The target is a formation energy of -1.169 eV/atom, within 0.060 eV/atom. The candidates are 11 crystals of space group Cmc2_1. They are calculated one after the other with r2SCAN+D3(BJ) in the unnamed plane-wave code. We start from earlier calculations of the mean nearest-neighbour distance. The table gives it for every candidate.

| candidate | mean nearest-neighbour distance (Å) |
|---|---|
| GaInO3 | 1.909 |
| Ge2N2O | 1.782 |
| AsNF2 | 1.703 |
| Ag2SnSeS2 | 2.455 |
| AlGaO3 | 1.827 |
| Ga2InN3 | 1.977 |
| GaInSeS2 | 2.352 |
| PNF2 | 1.545 |
| Ge2As2O | 2.055 |
| Al2InN3 | 1.929 |
| B3Sb2P | 2.052 |

Earlier work on crystals of space group Cmc2_1 links mean nearest-neighbour distance to formation energy. A larger mean nearest-neighbour distance mostly comes with a higher formation energy. The choice of candidates follows this. For the first candidate, GaInO3, the formation energy is -1.920 eV/atom. The value falls short. A larger mean nearest-neighbour distance should help, so Ge2As2O (2.055 Å) is next. It gives -0.399 eV/atom. Drawing a straight line through the last two points gives a mean nearest-neighbour distance near 1.981 Å. Ga2InN3, at 1.977 Å, is the nearest remaining choice. It yields -0.504 eV/atom. This is too high. The next candidate should have a smaller mean nearest-neighbour distance. Al2InN3, at 1.929 Å, gives -1.159 eV/atom. The result matches the target within the tolerance. The search ends with this crystal after four runs.